Our task is to find the biaxial strain in the (001) plane at which SnPbSeS (Pmm2) has a density of 6.607 g/cm³, within 0.008 g/cm³. We shall do this by running PBE calculations in GPAW 26.7.0. Runs are possible at -2.25, -1.5, -0.75 and 0 %, and at no other settings in between or beyond these.

The first run, at -1.5 %, gives 6.559 g/cm³.

So far the value is too low. Since stretching a crystal usually lowers its density, the next setting to try is -2.25 %, which gives 6.610 g/cm³.

That is close enough to the target of 6.607 g/cm³, and we can stop.